Here I try to find, out of 8 crystals of space group Immm, one whose Debye temperature is 256 K within 20 K. Each candidate is calculated separately with PBEsol in VASP. For each candidate, the mean nearest-neighbour distance is available from earlier calculations:

| candidate | mean nearest-neighbour distance (Å) |
|---|---|
| Li2TiO3 | 1.972 |
| GaIn2N3 | 2.204 |
| YGa2N3 | 2.124 |
| Ag2Mo | 2.665 |
| InTe | 2.913 |
| K2TiO3 | 2.148 |
| Na2TiO3 | 2.058 |
| HfTi2N3 | 2.126 |

Among crystals of space group Immm, those with a larger mean nearest-neighbour distance have mostly shown a lower Debye temperature in earlier results. I relied on this when selecting candidates.

For HfTi2N3, the first candidate, I get 698 K. That is too high, so I take a crystal with a larger mean nearest-neighbour distance next: InTe, with 2.913 Å. It gives 204 K. That is too low, so I take a crystal with a smaller mean nearest-neighbour distance next: Ag2Mo, with 2.665 Å. It gives 256 K. The target is met by Ag2Mo, at 256 K, after three runs.